Goal: find the share of C replaced by Ge at which the volume per atom of C (diamond) reaches 18.48 Å³, within 0.80 Å³. We run LDA calculations in CP2K. The setup allows runs at 0, 25, 62.5, 87.5 and 100 % and at no other settings.

The run at 25 % gives 8.26 Å³. Below target, direction unknown. Second run at 0 %: 5.52 Å³. The last change takes us further off. A run at 87.5 %, on the other side, yields 18.85 Å³. The value is close enough to 18.48 Å³, so the search closes after three runs.